**Finding the biaxial strain in the (001) plane that gives Si5SnC2 (Cm) the wanted density**

For Si5SnC2 (Cm), I look for the biaxial strain in the (001) plane that brings the density to 3.674 g/cm³, with a tolerance of 0.010 g/cm³. Each run is a MACE-MPA-0 calculation in MACE. I can only run the calculation at the following settings: -3, -1.5, 0, +1.5 and +3 %.

A run at 0 % comes first, and it yields 3.574 g/cm³. My result is too low at this point. Since stretching a crystal usually lowers its density, the next setting should be -1.5 %. It gives 3.622 g/cm³.

From the last two runs, a straight line suggests about -3.1 %. I take -3 %, the nearest available setting, which gives 3.670 g/cm³. This is within the tolerance, so the search ends here.